We look for the biaxial strain in its plane at which PbSeO3 (single layer) has a film height of 2.681 Å. A deviation of up to 0.010 Å is accepted. The calculations use PET-OMat-S in UPET 0.3.1. Calculations are available only at -1.5, 0, +1.5 and +3 %.

A first calculation at 0 % yields 2.569 Å. The first value lies below the target. One run cannot tell which way to move. A second run at +3 % gives 2.393 Å.

Drawing a straight line through the last two results gives about -1.9 % for the target. The nearest setting available is -1.5 %. It yields 2.677 Å. That meets the target of 2.681 Å. No further runs are needed.